The question considered here is which biaxial strain in the (010) plane gives Mg4Zn3O7 (Imm2) a density of 4.830 g/cm³, to within 0.009 g/cm³. It is answered with MACE-MPA-0+D3(BJ) calculations carried out in MACE 0.3.16. The set of settings at which calculations were possible is limited to 0, +1, +2 and +3 %.

The starting point is 0 %, for which the calculation returns 5.002 g/cm³. Given that the present result is too high, and given that stretching a crystal usually lowers its density, the appropriate next setting is +2 %. It gives 4.888 g/cm³. A straight line through the preceding two runs meets the target at approximately +3.0 %. Since +3 % is the nearest setting available, the calculation is made there, giving 4.830 g/cm³. This value meets the target of 4.830 g/cm³ within the tolerance, so no further runs are required.